Here we have 9 crystals that contain chromium, and we want the one whose transverse speed of sound is 3.33 km/s, give or take 0.05 km/s. The transverse speed of sound of each candidate gets calculated with MACE-MPA-0 in MACE, one after the other.

What we have to start with is the mean atomic mass of each one:

\begin{tabular}{lrr}
\hline
candidate & structure & mean atomic mass (u) \\
\hline
HfCrC2 & R-3m & 64 \\
ZrTi5CrN7 & I4mm & 34 \\
TaCrN2 & Imm2 & 65 \\
Hf2CrN3 & C2/m & 75 \\
Hf2Ti3CrN6 & P-6 & 53 \\
ZrTiCr2N4 & Pmm2 & 37 \\
ZrTiCrN3 & Imm2 & 39 \\
CrFeNi3Pt3 & P-4m2 & 109 \\
CrMo3 & Fm-3m & 85 \\
\hline
\end{tabular}

So for crystals that contain chromium, earlier results say the mean atomic mass and the transverse speed of sound mostly move in opposite directions. A higher mean atomic mass tends to mean a lower transverse speed of sound, and we pick on that basis.

1. We start with ZrTiCrN3, whose transverse speed of sound comes out as 3.83 km/s.
2. The result exceeds the target, and the search turns to a higher mean atomic mass. The choice is HfCrC2, at 64 u, which yields 3.93 km/s.
3. So HfCrC2 is a step the wrong way, which tells us there's more to this than the mean atomic mass. To bring the value down, CrMo3 is calculated (mean atomic mass 85 u, higher): 3.35 km/s.

So this is the crystal we were looking for.